The biaxial strain in the (0001) plane that brings the density of Ni4Si3Ge (R3) to 6.719 g/cm³ ± 0.006 g/cm³ is sought, using PBE in GPAW. Calculations can be set up at -1, -0.5, 0, +0.5 and +1 % and at no other settings.

At 0 %, the result is 6.779 g/cm³. The value is too high. Since stretching a crystal usually lowers its density, the next run uses +0.5 %, which gives 6.748 g/cm³.

A straight-line estimate gives about +0.97 %. The nearest setting, +1 %, yields 6.718 g/cm³. With this result inside the tolerance, the search ends. It took three runs.